At which biaxial strain in the (001) plane does the volume per atom of ZnHg3Te4 (P-4m2) reach 33.028 Å³, within 0.050 Å³? Calculations with PET-OMAD-S in UPET 0.3.1 answer this. For this question the available settings are -1.2, 0, +1.2 and +2.4 %, and the answer must be drawn from among them.

At 0 %, the starting point, the result is 32.870 Å³.

It helps here to recall that stretching a crystal usually gives it more volume. The value obtained so far is too low, so the next run uses +2.4 %, on the side this indicates, and yields 33.309 Å³.

A linear estimate from the last two runs places the target near +0.9 %. We take the nearest available setting, +1.2 %, and obtain 33.125 Å³.

Between the results for 0 % and +1.2 %, which are neighbours among the available settings, lies the target of 33.028 Å³. Neither result falls within the tolerance, so no setting satisfies the search. The nearer is +1.2 %, giving 33.125 Å³, and a straight line between the two results would reach the target at about +0.7 %.